**Tuning the strain normal to the plane of Si7Sn (P-43m) by biaxial strain in the (001) plane**

We look for the biaxial strain in the (001) plane that brings the strain normal to the plane of Si7Sn (P-43m) to −0.573 %, within 0.100 %, calculating each setting with GFN1-xTB in tblite 0.8.0. We can only run the calculations at -1, -0.5, +0.5 and +1 %.

Run one is at +1 %. It gives −1.051 %. The value so far is too low. Since a crystal that is stretched in a plane usually gets thinner across it, we move to +0.5 %, which gives −0.529 %. That is within the tolerance, and the search ends after two runs.